The search looks among 11 crystals that contain silicon for one with a band gap of 4.392 eV ± 0.100 eV. Candidates are calculated one by one with PBEsol in ABINIT. Before the property calculations, each structure was relaxed with PBE.

The mean atomic mass of each candidate is known in advance:

| candidate | structure | mean atomic mass (u) |
|---|---|---|
| Sc2SiGeO7 | Cm | 28 |
| Si5Ge3 | P-43m | 45 |
| SnSiO4 | F-43m | 35 |
| Si3SnC4 | P-43m | 31 |
| NiSi3P4 | I-42m | 33 |
| Ag4SiCO6 | C2 | 47 |
| MgSiAs2 | I-42d | 51 |
| SiGe | wurtzite | 50 |
| Si7Ge | P-43m | 34 |
| TiNbSi2 | P4/mmm | 49 |
| Si3Ge5 | P-43m | 56 |

The search draws on a trend seen earlier for crystals that contain silicon: a higher mean atomic mass mostly comes with a smaller band gap. For SiGe, the first candidate, the band gap comes out at 0.293 eV. The result falls short of the target. Moving to a lower mean atomic mass, we take Si3SnC4 (31 u), which gives 1.676 eV. Below target, so the search moves to Sc2SiGeO7, with a lower mean atomic mass (28 u), and obtains 4.341 eV. With this result the crystal in question is found, after three runs.